Among 8 crystals of space group P3m1, which one has a density of 5.7 g/cm³ (within 0.2 g/cm³)? We compute candidates singly with PBEsol in VASP 6.6.1. The candidates and their known mean atomic masses:

```
candidate	mean atomic mass (u)
AlGaBAs3	55.4
SrHg2CO	103.4
B2AsN	27.6
AlCoAu	94.3
AlSbPN	48.4
Zn3Te2S	80.6
Cu2GeTe2S	81.2
Al4B2As5N	43.2
```

To choose candidates, we use a trend from earlier results: among crystals of space group P3m1, a higher mean atomic mass mostly comes with a higher density. The search begins with Cu2GeTe2S and obtains 7.0 g/cm³. That is too high, so we take a crystal with a lower mean atomic mass: AlGaBAs3, with 55.4 u. It gives 4.7 g/cm³. Too low, so we turn to a higher mean atomic mass and pick Zn3Te2S (80.6 u). The result is 5.4 g/cm³. After three runs, the search stops short of the target of 5.7 g/cm³. Together, the rule and the results place the mean atomic mass between 80.6 u and 81.2 u, but no untried candidate lies in that interval. Zn3Te2S comes closest, at 5.4 g/cm³.